Finding the biaxial strain in its plane that gives PbCl2 (single layer) a target band gap

We search for the biaxial strain in its plane that sets the band gap of PbCl2 (single layer) to 2.870 eV within 0.005 eV. Each run uses PBEsol in FLEUR MaX-R8.1. Calculations are available only at 0, +1.5, +3 and +4.5 %.

We start at 0 %. This gives 2.957 eV.

The first run used a setting at one end of the range and gave a value that is too high. Only settings on one side remain. The next run therefore uses +3 %, which gives 2.873 eV. The target, 2.870 eV, is thus met within the tolerance. In total the search took two runs.